I searched for the biaxial strain in the (001) plane that gives LaIrSi3 (I4mm) a density of 7.318 g/cm³, accepting a deviation of 0.020 g/cm³. All runs used PW91 with SIESTA 5.4.2. Calculations can only be run at the following settings: -2, -1, 0, +1 and +2 %.

At 0 %, the calculation gives 7.462 g/cm³. At this point the result is too high. It is known that stretching a crystal usually lowers its density, so the search moves to +2 %. This gives 7.281 g/cm³. The next setting, +1 %, lies between 0 % and +2 %, whose results bracket the target. It gave 7.370 g/cm³. This concludes the search without success. The results for +1 % and +2 % lie on either side of the target of 7.318 g/cm³, and no setting exists between them, but both miss the tolerance. Closest is +2 %, which gives 7.281 g/cm³. Linear interpolation puts the target at approximately +1.6 %.